Problem: which of 11 crystals that contain niobium has a density of 12.29 g/cm³, within 0.30 g/cm³? The density is calculated for one candidate at a time with PBE in the unnamed code.

The mean atomic mass of each candidate is already known and listed below.

```
candidate,structure,mean atomic mass (u)
K4NbSbO6,P3,38.9
TaNb3AsP3,Cm,78.4
Sc2TaNbO8,P2,41.0
TaNb3Sb4,Cm,118.3
TaNb4N5,I4/mmm,62.3
NbSi2,I4/mmm,49.7
TaNb,Cmmm,136.9
Nb4AsP3,Cc,67.4
TaNbC,P3m1,95.3
Zr3NbO8,Pmm2,41.2
NbPO5,P4/nmm,29.1
```

Among crystals that contain niobium, earlier results show that the density is mostly higher where the mean atomic mass is higher. This rule guides the search. We begin with K4NbSbO6 and obtain 3.58 g/cm³. As the value falls short of the target, the next candidate should have a higher mean atomic mass. This is TaNb3Sb4, at 118.3 u, which gives 9.17 g/cm³. To bring the value up, the next candidate has a higher mean atomic mass: TaNb (136.9 u). It returns 12.48 g/cm³. This is the crystal we were looking for, so the search ends.